Controlling the maximum zone-centre phonon frequency without LO shift of AlInAsP (P3m1) through the biaxial strain in the (0001) plane

A search was made for the biaxial strain in the (0001) plane at which the maximum zone-centre phonon frequency without LO shift of AlInAsP (P3m1) equals 399 cm⁻¹ to within 2 cm⁻¹, using GFN1-xTB as implemented in tblite. Calculations are available only at -2.4, -1.6, -0.8 and 0 %, so the search is confined to these settings.

The search begins at -1.6 %, where the value is 414 cm⁻¹. Since the value exceeds the target and one run gives no indication of direction, the next calculation is placed at 0 %, yielding 385 cm⁻¹. From the last two runs, a linear estimate puts the target at roughly -0.77 %. The closest setting that can be used is -0.8 %, where the value is 399 cm⁻¹. This lies within the tolerance, and the search ended there.

The complete series of runs, in the order in which it was carried out, is given in the following table.

| strain (%) | max. phonon at Γ, no LO shift (cm⁻¹) |
|---|---|
| -1.6 | 414 |
| 0 | 385 |
| -0.8 | 399 |